Finding the biaxial strain in the (110) plane at which BaTiO3 (P4mm) reaches a target in-plane stress

At what biaxial strain in the (110) plane is the in-plane stress of BaTiO3 (P4mm) -2.9 GPa, to within 0.6 GPa? We find out with PBE calculations in the unnamed plane-wave code. Runs are possible only at -2.4, -1.2, +1.2 and +2.4 %.

A run at +1.2 % opens the search with 2.7 GPa. The value so far is too high. Since more stretching needs more tensile stress, the next run uses -2.4 %. It gives -6.3 GPa.

A straight line through the last two results puts the target at roughly -1.0 %. At -1.2 %, the nearest setting available, the value is -3.0 GPa. That is within the tolerance. The search ends after three runs.